**HfTi2SiO8 (Pm): effective hole mass against strain along [010] under uniaxial stress**

The task is to determine the strain along [010] under uniaxial stress that brings the effective hole mass of HfTi2SiO8 (Pm) to 1.95 mₑ, allowing a deviation of 0.01 mₑ. Each run is a PBEsol calculation in VASP. Consider only -1.5, 0, +1.5 and +3 %, since runs at any other setting are not possible here.

The run at 0 % returns 1.84 mₑ. Since the value is too low and one run does not fix the direction, a second point is taken at +3 %. It gives 1.72 mₑ. The line through the two most recent results meets the target at roughly -2.7 %. Rounded to an available setting, this is -1.5 %, giving 1.96 mₑ. The tolerance is satisfied, and the search is complete.